The aim is to find the shear strain between [010] and [100] that brings the Fermi velocity of FeCoNiPt (Pmmm) to 3.467 ×10⁵ m/s within 0.004 ×10⁵ m/s. We calculate this with LDA in SIESTA 5.4.2. We compute this quantity only at 0, +1.5, +3 and +4.5 %.

The first run, at 0 %, gives 3.479 ×10⁵ m/s.
The search starts at one end of the range, where the value turns out too high. The remaining settings all lie on one side, and the run with +1.5 % returns 3.466 ×10⁵ m/s.
With 3.466 ×10⁵ m/s at +1.5 %, the result matches the target of 3.467 ×10⁵ m/s, and the search takes two runs.